## Band gap across crystals that contain nitrogen: searching for a target value

We have 9 crystals that contain nitrogen and want the one whose band gap is 4.30 eV, give or take 0.20 eV. Each candidate is calculated separately with RPBE in VASP 6.6.1. Before these calculations, the structures had been relaxed with a different method, r2SCAN.

Here are the candidates with their mean atomic mass, which is known beforehand.

```
candidate    structure  mean atomic mass (u)
HfTiNbN3          P3m1                 60.21
InN           wurtzite                 64.41
ZrHfTi2MoN5         Cm                 53.14
GaN           wurtzite                 41.87
AlN           wurtzite                 20.49
BN            wurtzite                 12.41
Ca4HfN4            P-1                 43.87
AlBN2              R3m                 16.45
ZrTi2Mo2N5        C2/m                 44.89
```

Among crystals that contain nitrogen, a higher mean atomic mass has mostly gone together with a smaller band gap in earlier results, and we can use that to pick candidates.

Starting with ZrHfTi2MoN5, the result is 0.00 eV. That is too low, so the next candidate should have a lower mean atomic mass: BN, with 12.41 u. It gives 5.26 eV. A straight line through the last two results puts the target at a mean atomic mass of about 19.84 u. Of the remaining candidates, AlN comes nearest (20.49 u), and it gives 4.29 eV. So this crystal is the one, found after three runs.